# Pressure as a means of setting the lattice parameter a of GaP (zinc blende)

Using Quantum ESPRESSO at the PBEsol level, we search for the pressure at which the lattice parameter a of GaP (zinc blende) equals 5.4294 Å within 0.0020 Å. The available runs are restricted to settings of 0, 0.5, 1 and 2 GPa.

At 0 GPa, the first result is 5.4391 Å. The current value is too high. As pressure usually shortens the lattice parameters, the appropriate next setting is 1 GPa, for which the calculation returned 5.4185 Å. A linear estimate based on the last two runs places the target near 0.47 GPa. The closest available setting is 0.5 GPa, which yields 5.4288 Å. With this result inside the tolerance, the search is complete after three runs in total.